Matching a desired ionisation energy within a set of films that contain tellurium

Among 10 films that contain tellurium, one with an ionisation energy of 5.851 eV (tolerance 0.090 eV) is sought. Candidates are calculated one after the other with LDA in GPAW. These calculations start from structures that had previously been relaxed with HSE06.

Earlier calculations provide the band gap for every candidate, as summarised below.

```
candidate          crystal structure    film  band gap (eV)
Zn2BeTeSe2(11-20)               P3m1   9.9 Å            1.7
ZnAlSbTe(11-20)                  R3m   8.7 Å            1.3
TeO2(100)                 P2_12_12_1  10.7 Å            2.7
SrGeTeO6(11-20)                 P312  10.2 Å            1.8
Sc2TeS2(010)                    Immm  10.1 Å            1.2
Pb3TeSe2(110)                   P2/m   3.8 Å            0.2
In2GeTe(110)                   I-42d   9.0 Å            0.8
Sn2Te5(100)                     C2/m   5.8 Å            1.0
Ag2SnTe2Se(010)               Cmc2_1   6.7 Å            0.8
Ga2GeTe(110)                   I-42d   4.2 Å            1.1
```

For films that contain tellurium, previous results indicate that the ionisation energy is mostly higher where the band gap is larger. This trend is used to choose candidates.

1. The first candidate is TeO2(100), and its ionisation energy comes out as 6.925 eV.
2. To bring the value down, we go to a smaller band gap. The candidate Zn2BeTeSe2(11-20), at 1.7 eV, gives 5.774 eV.

This is the crystal that was looked for, so the search ends here.